There are 9 chlorine-doped crystals to choose from. We want one whose substitution energy is -0.75 eV, to within 0.06 eV. The substitution energy is calculated for each candidate in turn, with UPET at the PET-OMat-S+D3(BJ) level. We already have distances to the site's neighbours for all candidates from earlier calculations. They are listed below.

| candidate | crystal structure | defect | mean distance to neighbours (Å) |
|---|---|---|---|
| Sb2Te2S | R3m | Cl-doped, cell of 35 atoms | 2.99 |
| Hf2Si2SeS | P4mm | Cl-doped, cell of 24 atoms | 2.71 |
| Pt3SnSe2S6 | P3m1 | Cl-doped, cell of 36 atoms | 2.51 |
| Zn2SeS | P6_3mc | Cl-doped, cell of 32 atoms | 2.59 |
| W2Mo2TeS7 | P3m1 | Cl-doped, cell of 36 atoms | 2.51 |
| ZrHfSe4 | P-3m1 | Cl-doped, cell of 36 atoms | 2.68 |
| Hf2SeS3 | P3m1 | Cl-doped, cell of 24 atoms | 2.65 |
| ZrHfS4 | P-3m1 | Cl-doped, cell of 24 atoms | 2.66 |
| SnSeS | P3m1 | Cl-doped, −1.2% biaxial strain in the (0001) plane, cell of 27 atoms | 2.76 |

In earlier results for chlorine-doped crystals, candidates whose distance to the site's neighbours is larger mostly have a substitution energy that is lower. We rely on this when choosing. We start with Cl-doped SnSeS. The result is -1.19 eV. The result is below the target. The next candidate should have a smaller distance to the site's neighbours. We take Cl-doped ZrHfSe4, whose distance to the site's neighbours is 2.68 Å, and get -0.78 eV. The result is close enough to the target. So this crystal is the one we wanted.